The target is a volume per atom of 13.327 Å³ for TiCu (P4/nmm), within 0.030 Å³. The setting to vary is the pressure. Each run uses PBEsol in the unnamed plane-wave code. The available settings are 0, 1.5, 3, 4.5 and 6 GPa. No others can be used.

At 0 GPa, the first run yields 13.821 Å³. The value so far is too high. We know that pressure lowers the volume per atom. The next setting is therefore 1.5 GPa. It gives 13.683 Å³. A linear estimate puts the target at about 5.4 GPa. The closest setting we can use is 6 GPa. This yields 13.310 Å³. This matches the target of 13.327 Å³ within the tolerance. The search ends after three runs.